Which of 10 crystals of four elements has an effective electron mass of 1.632 mₑ, within 0.060 mₑ? The effective electron mass is calculated with optB88-vdW in SIESTA 5.4.2, one candidate at a time. The structures were relaxed with a different method, PBEsol, before these calculations.

Earlier calculations give the band gap for each candidate, as listed below.

```json
[
  {"candidate": "Li2TaNbO6", "structure": "R-3", "band gap (eV)": 2.802},
  {"candidate": "Zr2HfTiO8", "structure": "I-42m", "band gap (eV)": 3.429},
  {"candidate": "Zn3Cd3SeS5", "structure": "Cm", "band gap (eV)": 1.468},
  {"candidate": "NaLaSn2O6", "structure": "P4/mmm", "band gap (eV)": 1.452},
  {"candidate": "Al3Ga3As4P2", "structure": "P3m1", "band gap (eV)": 1.098},
  {"candidate": "ZrHf2Pb3O9", "structure": "P4mm", "band gap (eV)": 2.244},
  {"candidate": "LaScHf2O7", "structure": "C2", "band gap (eV)": 4.181},
  {"candidate": "YScInN3", "structure": "P3m1", "band gap (eV)": 1.188},
  {"candidate": "ScGaIn2N4", "structure": "R-3m", "band gap (eV)": 1.135},
  {"candidate": "Ba2HfTiO6", "structure": "Pmm2", "band gap (eV)": 2.374}
]
```

In crystals of four elements, as earlier results show, the effective electron mass mostly rises with the band gap: a larger band gap goes with a larger effective electron mass. This guides the search.

The first calculation, for Zn3Cd3SeS5, gives 0.139 mₑ.

The value lies below the target, so the next candidate needs a larger band gap. Zr2HfTiO8, with 3.429 eV, gives 2.977 mₑ.

A linear estimate through the last two points gives a band gap of about 2.500 eV. The nearest candidate still untried is Ba2HfTiO6, at 2.374 eV, and it gives 1.610 mₑ.

The result meets the target value 1.632 mₑ. This crystal is the one sought, found after three runs.